Screening crystals that contain strontium for a target maximum zone-centre phonon frequency without LO shift

Which of 12 crystals that contain strontium has a maximum zone-centre phonon frequency without LO shift of 156.3 cm⁻¹, within 20.0 cm⁻¹? We calculate the maximum zone-centre phonon frequency without LO shift with LDA in GPAW 26.7.0, one candidate at a time.

From earlier calculations we already know the volume per atom of every candidate, as the following table shows.

```
candidate         structure  volume per atom (Å³)
SrGe2             CdI2 type                 23.96
Sr2Hg                I4/mmm                 35.26
SrSe              rock salt                 28.85
SrHfO3     cubic perovskite                 13.49
SrHfN2                 R-3m                 13.67
CsSrF3     cubic perovskite                 20.15
SrZrN2                 R-3m                 13.88
SrClF          half-Heusler                 21.30
SrTiO3     cubic perovskite                 11.51
SrSi2                P4_332                 22.24
SrScGeH               P-6m2                 19.52
SrCu2Se2             I4/mmm                 18.79
```

For crystals that contain strontium, earlier results suggest that the maximum zone-centre phonon frequency without LO shift is mostly lower where the volume per atom is larger. We use this as a guide.

First, CsSrF3 is calculated, with a result of 391.4 cm⁻¹. Since the result is above the target, the next candidate should have a larger volume per atom. We choose SrSe (28.85 Å³), which gives 143.9 cm⁻¹. This crystal meets the target within the tolerance, and no further candidates need to be checked.